Screening of crystals of three elements for a target transverse speed of sound

Question: which of 16 crystals of three elements has a transverse speed of sound of 2.6 km/s, within 0.1 km/s? The transverse speed of sound is calculated with MACE-MPA-0 in MACE, one candidate at a time.

For all candidates the mean atomic mass is available in advance, as listed below.

| candidate | mean atomic mass (u) |
|---|---|
| Ta3Nb5N8 (P-6m2) | 69.96 |
| Ti3Al2Mo (P-3m1) | 48.92 |
| La4Hf3O12 (R-3) | 67.53 |
| In5Cu6Ag (P3m1) | 88.60 |
| InCuSe2 (Amm2) | 84.08 |
| ZrSiC2 (P3m1) | 35.83 |
| TiCrC2 (R-3m) | 30.97 |
| Al8P7N (R3m) | 27.92 |
| Hf3As2S3 (P-62m) | 97.69 |
| Nb3InN4 (Pm-3m) | 56.20 |
| CuInS2 (Aem2) | 60.62 |
| GaBO3 (R-3c) | 25.71 |
| KVO2 (P4/mmm) | 30.51 |
| Hf3Ti2C5 (Immm) | 69.13 |
| ZrP2S6 (Fdd2) | 38.39 |
| Pb5Se3S2 (C2/m) | 133.70 |

In earlier results for crystals of three elements, mean atomic mass and transverse speed of sound mostly move in opposite directions, with a higher mean atomic mass corresponding to a lower transverse speed of sound. Candidates are chosen accordingly.

First, CuInS2 is calculated, giving 2.1 km/s. Below target, so the next choice is Ti3Al2Mo, with a lower mean atomic mass of 48.92 u. It yields 3.5 km/s. From the last two results, a linear estimate places the target at a mean atomic mass of about 56.44 u. The candidate nearest to this is Nb3InN4, with a mean atomic mass of 56.20 u. It gives 2.7 km/s. This is within the tolerance of the target, so this crystal is the one sought.